## Adjusting the pressure to set the lattice parameter c of NaYBi6 (P4/mmm)

Calculations with PBEsol in VASP 6.6.1 were made to find at which pressure the lattice parameter c of NaYBi6 (P4/mmm) would come to 9.71 Å, with a tolerance of 0.01 Å. No settings other than 0, 1.5, 3, 4.5 and 6 GPa could be used for the runs.

At 0 GPa, the first calculation yielded 9.98 Å.

So far the result had been too high. It is known that pressure usually shortens the lattice parameters. The search therefore moved to 1.5 GPa, and this gave 9.91 Å.

The last two runs, joined by a straight line, pointed to about 5.8 GPa. The next run was therefore made at 6 GPa, the nearest setting available, and gave 9.71 Å.

The result at 6 GPa, 9.71 Å, was close enough to 9.71 Å, and the search stopped there.

The complete record of runs, in the order in which they were made, is given in the following table.

```json
[
  {"pressure (GPa)": 0, "c (Å)": 9.98},
  {"pressure (GPa)": 1.5, "c (Å)": 9.91},
  {"pressure (GPa)": 6, "c (Å)": 9.71}
]
```